To find the biaxial strain in the (111) plane at which LiH (rock salt) attains a mean nearest-neighbour distance of 1.9761 Å, within 0.0020 Å, we performed a series of PBEsol calculations with Quantum ESPRESSO 7.5. Since runs are possible only at -3.6, -2.4, -1.2 and 0 %, the answer is restricted to these values.

The search started from −2.4 %, which gives a value of 1.9601 Å. It is known that stretching a crystal usually moves its atoms apart. As the current result was too low, this pointed to 0 % as the next setting, and the run there gave 1.9904 Å. The straight line defined by the last two results crosses the target at approximately −1.1 %, so the next run was made at −1.2 %, the nearest available setting. It yields 1.9752 Å. The result is thus within the tolerance, and the search concluded after three runs in total.